The question here is what share of Hg replaced by Mg brings the volume per atom of CdHgTeS (P3m1) to 28.62 Å³, within 0.07 Å³. Runs with PET-OMat-S+D3(BJ) in UPET are used to find it. Calculations exist at 0, 16.7, 50, 83.3 and 100 %. Settings in between were not run.

The first run, at 50 %, gives 29.16 Å³. The value is above the target, and a single run does not show the direction to take. A second run at 83.3 % gives 28.84 Å³. The result came closer to the target but did not reach it, so the search continues to 100 %. There the result is 28.58 Å³. Since this falls within the tolerance, the search is complete.

Below, the runs described in this section are gathered in one table, kept in the order in which they were made.

| share replaced (%) | volume per atom (Å³) |
|---|---|
| 50 | 29.16 |
| 83.3 | 28.84 |
| 100 | 28.58 |